The question here is at which biaxial strain in the (0001) plane the band gap of MgZnO2 (R-3m) reaches 2.827 eV, within 0.010 eV. We answer it with PBEsol calculations in the unnamed code. Only the settings -4.5, -3, -1.5 and 0 % were available for the runs.

We begin at 0 %, which yields 2.578 eV. Since the value from the first run is too low and that run already used the end of the range, every remaining candidate lies on one side. The next candidate, -3 %, gives 2.760 eV. Drawing a straight line through the two most recent points gives roughly -4.1 % for the target. The closest setting we can use is -4.5 %, and it yields 2.826 eV. The result is close enough to the target of 2.827 eV, and the search stops after three runs.